## The transverse speed of sound of crystals of space group P3_121: a screening

The task: among 9 crystals of space group P3_121, find a crystal with a transverse speed of sound of 1.149 km/s, within 0.100 km/s. MACE with MACE-MPA-0 calculates one candidate after another. The table below lists the volume per atom of every candidate, taken from earlier calculations.

| candidate | volume per atom (Å³) |
|---|---|
| GaSbO4 | 16.10 |
| CaLi2SiO4 | 11.15 |
| GaBiO4 | 16.48 |
| NiPO4 | 14.30 |
| GeO2 | 14.37 |
| HgO | 18.07 |
| InNO4 | 10.58 |
| SiO2 | 13.37 |
| CdTe | 32.17 |

Earlier results for crystals of space group P3_121 guide the search. In these crystals, the transverse speed of sound is mostly lower when the volume per atom is larger. The first candidate, GeO2, gives 2.544 km/s. This is too high, so the next candidate has a larger volume per atom: HgO, with 18.07 Å³. It gives 1.177 km/s. This crystal is therefore the one the search looks for.